At what strain along [0001] under uniaxial stress does the mean nearest-neighbour distance of Si5SnC6 (P3m1) come to 1.940 Å, within 0.001 Å? To find out, we ran GFN1-xTB calculations in tblite at several settings. Runs are only possible at the following settings: 0, +0.8, +1.6 and +2.4 %.

The first run, at 0 %, gives 1.934 Å.

Our current value is too low. Physics points the way here: stretching a crystal usually moves its atoms apart. Following that, we moved to +0.8 % and obtained 1.940 Å. The result is within the tolerance, which completes the search after two runs.